The question here is which share of Hf replaced by Si brings the lattice parameter c of HfO2 (rutile) to 3.222 Å, within 0.030 Å. I ran MACE-MPA-0 in MACE 0.3.16 to find it. The available runs cover 0, 25, 50, 75 and 100 % and nothing in between.

The first run, at 100 %, gives 2.698 Å. My first run used a setting at one end of the available range, and the value came out too low. That left only the settings on one side. I ran 75 % next, and it gave 2.856 Å.

A linear estimate gives about 17 %. The nearest available setting is 25 %, and there the value is 3.109 Å. From a straight line through the last two runs I expect the target near 3 %, so I go to 0 %, the closest available. The result is 3.225 Å. That is close enough, so no further runs were needed.